The target is a density of 5.459 g/cm³ for BaSrZrTiO6 (Pmm2), within 0.005 g/cm³. The setting to vary is the strain along [001] under uniaxial stress. Each run uses MACE-MPA-0 in MACE 0.3.16. The available settings are -1.5, -0.75, 0, +0.75 and +1.5 %, and no others.

We begin at 0 % and get 5.413 g/cm³. The current value is too low. Physics tells us that stretching a crystal usually lowers its density. This points to -1.5 %, which gives 5.460 g/cm³. This is within the tolerance. The search ends. Exactly 5.459 g/cm³ would follow at about -1.468 %, by interpolation between the runs.